Among 9 crystals that contain germanium, we look for a band gap of 4.405 eV within 0.100 eV. Candidates are run one after another with PBE+U in the unnamed code.

For each candidate, the mean nearest-neighbour distance from earlier calculations is as follows.

| candidate | mean nearest-neighbour distance (Å) |
|---|---|
| Si2GeO6 (C222) | 1.64 |
| HfGeO4 (Cmmm) | 1.96 |
| GeSnO4 (F-43m) | 1.77 |
| HfGeO4 (P-42_1m) | 1.95 |
| HfGeO4 (F-43m) | 1.78 |
| TiGeO4 (Cmmm) | 1.93 |
| Li2WGeO6 (P4/m) | 1.99 |
| SiGeO4 (F-43m) | 1.64 |
| Nb3GeO8 (P4/mmm) | 2.11 |

For crystals that contain germanium, earlier results mostly pair a larger mean nearest-neighbour distance with a smaller band gap. Candidates are picked with this in mind.

We start with Li2WGeO6, which gives 1.514 eV. The value lies below the target. Next is Si2GeO6, whose mean nearest-neighbour distance of 1.64 Å is smaller, and it gives 4.464 eV. The search is therefore over: this crystal meets 4.405 eV.